**Which of the crystals that contain hafnium meets the Debye temperature requirement**

Out of 13 crystals that contain hafnium, one with a Debye temperature of 466.5 K is wanted, within 10.0 K. The Debye temperature of each candidate is calculated separately, with PBEsol in the unnamed plane-wave code. The following table gives the mean atomic mass of every candidate. These values are known beforehand.

| candidate | mean atomic mass (u) |
|---|---|
| Hf2GaC (R-3m) | 109.68 |
| ZrHfN2 (R3m) | 74.43 |
| HfCo4Ge6 (I-42m) | 77.27 |
| HfVN2 (R3m) | 64.36 |
| Y4HfN5 (I4/m) | 60.41 |
| HfSi2 (Cmcm) | 78.22 |
| ZrHfSiB (P4/mmm) | 77.15 |
| ZrHfGe2O8 (C2/m) | 45.25 |
| ZrHfNbN3 (P3m1) | 67.44 |
| Zr2Hf2O (P4/mmm) | 111.09 |
| HfTaC (R3m) | 123.82 |
| Hf3AlN (Cmcm) | 115.29 |
| HfVSiC (P4/mmm) | 67.38 |

In earlier results for crystals that contain hafnium, the mean atomic mass and the Debye temperature mostly move in opposite directions, so that a higher mean atomic mass tends to mean a lower Debye temperature. The candidates are picked with this in mind.

A first calculation for ZrHfNbN3 gives a Debye temperature of 605.3 K. Since the value is too high, the next choice is Hf2GaC, with a higher mean atomic mass of 109.68 u. The result is 382.1 K. The result is below the target. We therefore move to a crystal with a lower mean atomic mass, namely HfSi2 (78.22 u), which gives 462.6 K. With 462.6 K, HfSi2 meets the target of 466.5 K. This took three runs.